The aim is to find, among 10 films with (100) faces, a crystal with a minimum direct gap of 4.7 eV, allowing 0.1 eV. Calculations with PBEsol in Quantum ESPRESSO are done for one candidate after another. The mean nearest-neighbour distance of every candidate is already known from earlier calculations and is collected below.

| candidate | crystal structure | film | mean nearest-neighbour distance (Å) |
|---|---|---|---|
| CO2(100) | P4_12_12 | 4.0 Å | 1.244 |
| AlGaO3(100) | C2/m | 17.5 Å | 1.847 |
| AlGaInN3(100) | P2_1 | 4.9 Å | 1.907 |
| Zn6Te5Se(100) | C2 | 19.1 Å | 2.541 |
| MgGeN2(100) | Pna2_1 | 11.0 Å | 1.867 |
| LiTaO3(100) | Cmcm | 13.2 Å | 1.893 |
| Cd4HgTe5(100) | Imm2 | 9.2 Å | 2.772 |
| Sr2CN2Cl2(100) | C2/m | 14.3 Å | 2.056 |
| Ga3AsP2(100) | I-4m2 | 5.8 Å | 2.363 |
| ZrSiO4(100) | I-4m2 | 5.6 Å | 1.765 |

Earlier results give a useful pointer here: among films with (100) faces, those with a larger mean nearest-neighbour distance tend, in most cases, to have a smaller minimum direct gap.

Starting with LiTaO3(100), we obtain a minimum direct gap of 3.7 eV.

Being below the target, this result leads us to ZrSiO4(100), which has a smaller mean nearest-neighbour distance of 1.765 Å. The calculation returns 3.3 eV.

Against the guiding tendency, ZrSiO4(100) ends up further from the target, a reminder that the mean nearest-neighbour distance is not all that counts. We carry on. Since the value is too low, we move to a crystal with a smaller mean nearest-neighbour distance, namely CO2(100) at 1.244 Å. Its result is 4.7 eV.

The search thus ends with this crystal, which matches the target of 4.7 eV within the tolerance. In total it took three runs.